Searching crystals of four elements for a target maximum zone-centre phonon frequency without LO shift

Among 14 crystals of four elements, we want the one whose maximum zone-centre phonon frequency without LO shift lies within 20.0 cm⁻¹ of 292.5 cm⁻¹. We calculate the maximum zone-centre phonon frequency without LO shift for one candidate at a time with PET-OMat-S, using UPET. For each candidate we already have the mean nearest-neighbour distance from previous calculations, as listed here:

```
candidate,mean nearest-neighbour distance (Å)
Nb3VC2N2 (Cm),2.167
MnFeCo9Pt (P3m1),2.513
ZrHfAlCu (F-43m),2.881
ZnCd2SnO4 (P3m1),2.157
Al2Ga2SbN3 (Pm),2.023
Zn3Hg2Se3S2 (R3m),2.477
MgHf2IN3 (P4/mmm),2.293
Li2MgMnPd4 (R-3m),2.630
CoGeSnO4 (Pm),1.932
Sc2Al3GaN6 (C2/m),2.084
Sc2AlInN4 (C2/m),2.173
Al7As2P3N2 (Imm2),2.227
Sr2Mn2SiGe (Pmm2),2.774
Ti4AlCdC2 (P-6m2),2.330
```

Among crystals of four elements, a larger mean nearest-neighbour distance has mostly gone with a lower maximum zone-centre phonon frequency without LO shift in earlier results, and this guides which candidate to try next.

We start with ZnCd2SnO4. It gives 489.0 cm⁻¹.

That is above the target, so the next candidate should have a larger mean nearest-neighbour distance: Zn3Hg2Se3S2, whose mean nearest-neighbour distance is 2.477 Å. It gives 295.4 cm⁻¹.

This is close enough to the target, and the search among the candidates ends here after two runs.